This section looks at the volume per atom of SiC (zinc blende). We look for the strain along [001] under uniaxial stress where it equals 10.57 Å³, within 0.01 Å³. All runs use RPBE in VASP. The runs are limited to -2.4, -1.2, 0, +1.2 and +2.4 %.

At 0 %, the first run gives 10.63 Å³. The value so far is too high. We know that stretching a crystal usually gives it more volume. So the next run used -2.4 %. It gave 10.51 Å³. Fitting a straight line to the last two runs, we expect the target at about -1.2 %. We run at -1.2 %, as close as we can get. The result is 10.57 Å³. This is within the tolerance, and the search is finished.